**Screening crystals of space group P3m1 for a target maximum zone-centre phonon frequency without LO shift**

This search examines 12 crystals of space group P3m1 for a maximum zone-centre phonon frequency without LO shift of 202.7 cm⁻¹, with a tolerance of 20.0 cm⁻¹. Each candidate is calculated individually with PBE, using SIESTA.

Earlier calculations provide the mean nearest-neighbour distance for every candidate, as given in the following table.

\begin{tabular}{lr}
\hline
candidate & mean nearest-neighbour distance (Å) \\
\hline
HgCdSe2 & 2.70 \\
Mg3Zn2CdSe6 & 2.57 \\
NbMoCN & 2.21 \\
HfCuN2 & 2.04 \\
MgCuNF & 1.90 \\
V2GeSn & 2.56 \\
Zn3CdS4 & 2.38 \\
AlGa2SbN2 & 2.08 \\
MgZn2CdS4 & 2.42 \\
MgZnO2 & 2.00 \\
NiCu2AuSn4 & 2.62 \\
Cd2SeS & 2.58 \\
\hline
\end{tabular}

Among crystals of space group P3m1, a larger mean nearest-neighbour distance has in earlier results mostly gone with a lower maximum zone-centre phonon frequency without LO shift, and the selection is guided accordingly.

1. For Zn3CdS4, the first candidate, the maximum zone-centre phonon frequency without LO shift comes out as 345.6 cm⁻¹.
2. This is too high, so a crystal with a larger mean nearest-neighbour distance is taken next. The choice is Cd2SeS, with a mean nearest-neighbour distance of 2.58 Å, and it gives 261.7 cm⁻¹.
3. Since the result is too high, the search moves to a larger mean nearest-neighbour distance. The candidate HgCdSe2, whose mean nearest-neighbour distance is 2.70 Å, gives 175.5 cm⁻¹.
4. The last two results, joined by a straight line, point to a mean nearest-neighbour distance of about 2.66 Å. Calculation for the nearest remaining candidate, NiCu2AuSn4 with 2.62 Å, returns 236.4 cm⁻¹.

On the basis of the results so far and the rule that guided the search, the wanted crystal should have a mean nearest-neighbour distance between 2.62 Å and 2.70 Å. None of the remaining untried candidates lies in that range, so the search ends here without a match. The closest result was that of HgCdSe2, with 175.5 cm⁻¹.